Using VASP with PBE, a series of runs for KLaNb2O6 (P4/mmm) was made to locate the biaxial strain in the (100) plane that gives a strain normal to the plane of 0.48 % to within 0.06 %. At -1, -0.5, +0.5 and +1 %, and at no other setting, runs could be performed.

The search begins at +0.5 %, where the result is -0.30 %.

Because a crystal that is stretched in a plane usually gets thinner across it, a result that is too low points to -1 % as the next setting. That run gives 0.61 %.

Somewhere between -1 % and +0.5 % the target must be reached, and a run at -0.5 % gives 0.30 %.

No available setting meets the target. Between the neighbouring settings -1 % and -0.5 % the results bracket 0.48 %, but both lie outside the tolerance. Linear interpolation gives about -0.79 % for the target, and the closest result is that of -1 %, at 0.61 %.